The question is which of 14 crystals of space group R3 reaches a band gap of 3.656 eV, within 0.100 eV. We answer it by calculating one candidate after the other with TPSS in VASP 6.6.1. The atomic positions and cell shapes come from an earlier relaxation with PBE.

The following table gives the mean atomic mass of all candidates, known before the search begins.

| candidate | mean atomic mass (u) |
|---|---|
| Li2TaVO6 | 34 |
| Nb2Ag2Se3O3 | 69 |
| Li2TaPO6 | 32 |
| ScAlIn2O6 | 40 |
| Mn3CrO6 | 31 |
| Al2GaInO6 | 33 |
| Li2TaAsO6 | 37 |
| LuAl2GaO6 | 39 |
| Pd4Si3Ge | 73 |
| Mg2TiGeO6 | 27 |
| Al3InO6 | 29 |
| Li2TaSbO6 | 41 |
| Mg2TiGeSe6 | 64 |
| LaFe2BiO6 | 56 |

We let earlier results for crystals of space group R3 guide the choice. In those, a higher mean atomic mass mostly came with a smaller band gap. First we calculate Li2TaSbO6 and find 3.107 eV. The result is below the target. We therefore try Li2TaAsO6, with a lower mean atomic mass of 37 u, and obtain 2.825 eV. Contrary to the rule of thumb, Li2TaAsO6 took us further from the target. The mean atomic mass is evidently not the only factor, so we carry on. Since we are below the target, we choose a crystal with a lower mean atomic mass. Al3InO6, at 29 u, gives 3.586 eV. This crystal meets the requirement, which completes the search.